Question: at which thickness of a film with (110) faces does the band gap of InN (zinc blende) reach 0.462 eV, within 0.020 eV? We answer it with calculations using r2SCAN in VASP. The available settings are 5.4, 8.9, 12.5 and 16.1 Å. There are no runs at any other setting.

We start at 5.4 Å. That gives 0.753 eV. Too high at an extreme setting means the search can only move one way. The next run uses 8.9 Å and returns 0.593 eV.

That moved toward the target without reaching it. The next run, further on at 16.1 Å, gives 0.387 eV. The target is bracketed by 8.9 Å and 16.1 Å. The run at 12.5 Å, between them, gives 0.471 eV. That is close enough to 0.462 eV, within the tolerance, so the search ends after four runs.